Which of 12 crystals of space group P3m1 has an isotopically pure lattice thermal conductivity at 300 K of 52.1 W/(m K), within 2.0 W/(m K)? The isotopically pure lattice thermal conductivity at 300 K is calculated with PBEsol in VASP, one candidate at a time. Known mean atomic masses of the candidates:

| candidate | mean atomic mass (u) |
|---|---|
| Ga8AsN7 | 45.7 |
| AlBN2 | 16.5 |
| AlGa2P3 | 43.2 |
| Al2Ga4Sb3P3 | 65.9 |
| AlBAs2 | 46.9 |
| Mg2TeSe | 63.8 |
| MgCd2O3 | 49.5 |
| Zn2BeTeSe2 | 70.9 |
| Hg4Te2SeS | 146.1 |
| AlB3N4 | 14.4 |
| Zn3Te2S | 80.6 |
| AlBP2 | 24.9 |

For crystals of space group P3m1, earlier results suggest that a higher mean atomic mass usually comes with a lower isotopically pure lattice thermal conductivity at 300 K, so the choice follows that trend.

The calculation for MgCd2O3, the first candidate, gives an isotopically pure lattice thermal conductivity at 300 K of 13.2 W/(m K). This is too low, so a crystal with a lower mean atomic mass is taken next: AlBP2, with 24.9 u. It gives 55.6 W/(m K). The last value is too high. Choosing a higher mean atomic mass leads to Ga8AsN7, with a mean atomic mass of 45.7 u, which gives 49.9 W/(m K). A straight line through the last two results puts the target at a mean atomic mass of about 37.7 u. Of the remaining candidates, AlGa2P3 comes nearest (43.2 u) and gives 51.3 W/(m K). AlGa2P3 meets the target with 51.3 W/(m K), after four runs.